We sought the share of Zn replaced by Mg at which the density of Zn3CdO4 (Pm) reaches 3.917 g/cm³, within 0.090 g/cm³, using MACE-MPA-0 calculations in MACE. Runs are available at 0, 33.3, 66.7 and 100 % and at no other settings.

The first run, at 66.7 %, gives 4.525 g/cm³. This is too high, and since a single run does not indicate which direction to take, a second run was performed at 0 %. It gives 5.750 g/cm³. The last two values, joined by a straight line, point to about 100 %. Since 100 % is the closest available setting, it was used next and gives 3.907 g/cm³. This lies within the tolerance, and the search ends here.